I want the pressure at which Rb5AgTe3 (P-62m) has a mean nearest-neighbour distance of 3.1415 Å, to within 0.0050 Å. To find it, I run PBEsol calculations in the unnamed plane-wave code. The settings available to me are 0, 1, 2 and 4 GPa, and nothing in between.

Starting at 0 GPa, I get 3.2057 Å. So far the value is too high. From physics, pressure usually brings the atoms closer together. I therefore continue with 1 GPa, and the result is 3.1665 Å. A linear estimate from the last two runs puts the target at about 1.6 GPa. I use the nearest setting, 2 GPa, and obtain 3.1420 Å. This is within the tolerance, so the search ends here after three runs.